For ScZnTlC2 (P-4m2), the pressure is sought at which the change in volume per atom comes to −11.9 %, within 1.0 %. Each run is a calculation with RPBE in VASP 6.6.1. The set of settings at which calculations were possible is limited to 5, 10, 15 and 20 GPa.

The search begins at 5 GPa, where the value obtained is −9.6 %.

A value that is too high at an extreme setting leaves only one direction open. Accordingly, 10 GPa was examined next, and it gave −14.9 %. No available setting meets the target. The target of −11.9 % lies between the results for the neighbouring settings 5 GPa and 10 GPa, yet neither result falls within the tolerance. The closer of the two is 5 GPa, with −9.6 %. Linear interpolation between them reaches the target at approximately 7.2 GPa.